The mean nearest-neighbour distance of BN (zinc blende) is to be brought to 1.526 Å, within 0.002 Å, by varying the thickness of a film with (110) faces. Each run is a PET-OMat-S calculation in UPET. Runs are possible only at the following settings: 5.1, 7.7, 10.3 and 12.8 Å.

The search starts at 7.7 Å, which gives 1.514 Å.
Too low. With one run the direction is unknown, so a second run is made at 5.1 Å. It gives 1.488 Å.
Wrong direction. Going to the other side, to 10.3 Å, gives 1.527 Å.
This lies within the tolerance of the target, so no further run is needed. Total: three runs.